Which thickness of a film with (001) faces gives AlN (rock salt) a band gap of 3.83 eV, within 0.01 eV? We answer this with rSCAN calculations in GPAW. The structures come from an earlier relaxation with r2SCAN. We treat the settings as a discrete list: 4, 6.1, 8.1 and 10.1 Å. A run at any value outside this list is not possible.

The first run, at 8.1 Å, gives 3.80 eV. The value lies below the target. A single run gives no direction, so we add a second run at 4 Å, which gives 3.48 eV. This step takes us further from the target, so we try 10.1 Å on the opposite side. It gives 3.83 eV. This is within the tolerance, so the search stops here.